# Finding a target band gap among crystals that contain lutetium

Goal: a band gap of 4.7 eV, to within 0.2 eV. The candidates are 12 crystals that contain lutetium. PBE calculations in VASP are run for one at a time. We start from earlier calculations. They give the following mean nearest-neighbour distance for the candidates.

<table>
<tr><th>candidate</th><th>mean nearest-neighbour distance (Å)</th></tr>
<tr><td>LuGaSn (Imma)</td><td>2.904</td></tr>
<tr><td>Lu2HfSiO7 (Cm)</td><td>1.857</td></tr>
<tr><td>LaLu2SbO6 (R32)</td><td>2.203</td></tr>
<tr><td>Lu2ScInN4 (R3m)</td><td>2.325</td></tr>
<tr><td>Lu2BeP2S (P-6m2)</td><td>2.368</td></tr>
<tr><td>LuAl6GaO12 (R3)</td><td>1.902</td></tr>
<tr><td>LuBiO3 (P3m1)</td><td>2.296</td></tr>
<tr><td>Lu2O3 (R-3c)</td><td>2.183</td></tr>
<tr><td>LuCrFeO4 (R3m)</td><td>2.016</td></tr>
<tr><td>LuCoNiO4 (R3m)</td><td>1.962</td></tr>
<tr><td>Lu6InAu (Pm-3)</td><td>3.040</td></tr>
<tr><td>LuScGe2O7 (C2)</td><td>1.839</td></tr>
</table>

Among crystals that contain lutetium, a larger mean nearest-neighbour distance mostly goes with a smaller band gap. Earlier results show this. We use it to pick the next candidate. The search begins with Lu6InAu. It gives 0.0 eV. Below target, so the search turns to a smaller mean nearest-neighbour distance. Lu2O3 has 2.183 Å and gives 4.5 eV. It meets the tolerance. This crystal is the answer, found after two runs.